I go through 14 crystals that contain nitrogen one by one, calculating the elastic constant C33 with PET-OMat-S in UPET, until one is within 20.00 GPa of 204.34 GPa.

Earlier calculations give the following formation energy for the candidates:

| candidate | structure | formation energy (eV/atom) |
|---|---|---|
| TiAlCN | P4/mmm | −0.871 |
| HfNb2CN2 | P3m1 | −1.049 |
| GaAlN2 | P4/mmm | −0.629 |
| Cu4Se3C4SN4 | R3m | 0.176 |
| Mn6Ni2CN | P4/mmm | −0.108 |
| Zr2HfCN2 | P3m1 | −1.567 |
| ZrMoN2 | P312 | −0.918 |
| Ta3Nb5N8 | P3m1 | −1.166 |
| TaRuN | P4/nmm | −0.643 |
| Cu2PbPN | P4/mmm | 0.480 |
| Hf3Nb3CN5 | P4mm | −1.282 |
| Cr4Sn2CN | P-3m1 | −0.080 |
| YSc2Ga2N5 | R-3m | −1.094 |
| HfTaNbN3 | I4mm | −1.260 |

In earlier results for crystals that contain nitrogen, formation energies and elastic constants C33 mostly move in opposite directions, a higher formation energy with a lower elastic constant C33. That guides which candidate I try.

I start with ZrMoN2: 589.58 GPa. Too high. I switch to a higher formation energy, choosing Cu2PbPN at 0.480 eV/atom: 70.84 GPa. The linear estimate from the last two results is a formation energy of roughly 0.120 eV/atom. The closest remaining candidate is Cu4Se3C4SN4, at 0.176 eV/atom. Result: 184.58 GPa. That is the one. I stop here.